Among 11 crystals of space group Pmc2_1, a longitudinal speed of sound of 6.002 km/s (tolerance 0.100 km/s) is sought. Each candidate is calculated in turn with MACE-MPA-0 using MACE 0.3.16.

From earlier calculations, the volume per atom values are as follows.

```
candidate   volume per atom (Å³)
ScTaGa2Pd2                16.670
AlBAsN                    13.115
La2Te2BrCl                29.649
ScTaGa2Pt2                16.617
ScTaGa2Ni2                15.027
InBPN                     14.452
ScNbO4                    11.452
YNbO4                     12.809
AlBPN                     11.988
ZrWSi2                    15.801
ZrGeO4                    12.087
```

Trend from earlier results, limited to crystals of space group Pmc2_1: larger volume per atom, mostly lower longitudinal speed of sound. Candidates are picked accordingly.

First calculated: ScTaGa2Pd2, at 4.503 km/s.

To bring the value up, ScNbO4 is taken next, with a smaller volume per atom of 11.452 Å³. It gives 7.024 km/s.

A linear estimate from the last two results gives a volume per atom of about 13.567 Å³. The closest remaining candidate is AlBAsN (13.115 Å³), which yields 5.982 km/s.

The target value 6.002 km/s is met by this crystal, and the search stops.